# Tuning the mean nearest-neighbour distance of TiTa4VC4 (C2/m) by biaxial strain in the (001) plane

The question for TiTa4VC4 (C2/m) is which biaxial strain in the (001) plane puts its mean nearest-neighbour distance at 2.130 Å, allowing 0.001 Å either way. We find out with PBEsol calculations in VASP. The settings available for the runs were -1, 0, +1 and +2 %, and no others.

Starting with 0 %, we get 2.138 Å.

The value so far is too high. Since stretching a crystal usually moves its atoms apart, the next setting should lie on the side that corrects this, so we try −1 %, which gives 2.130 Å.

That is close enough to the target of 2.130 Å, and the search stops after two runs.